At which strain along [100] under uniaxial stress does the volume per atom of Zn3HgSe2S2 (Cm) come to 22.056 Å³, within 0.010 Å³? We run PBEsol calculations in Quantum ESPRESSO to find out. At present the workflow accepts just the settings -1.5, -0.75, 0, +0.75 and +1.5 %.

Our first run uses 0 % and returns 22.128 Å³. The last run leaves the value too high. It is known that stretching a crystal usually gives it more volume. Accordingly, the next run takes −1.5 %, giving 21.994 Å³.

A straight line through the last two runs reaches the target at about −0.81 %. The nearest available setting is −0.75 %, and it gives 22.062 Å³. The run at −0.75 % gives 22.062 Å³ and meets the target of 22.056 Å³. The search takes three runs.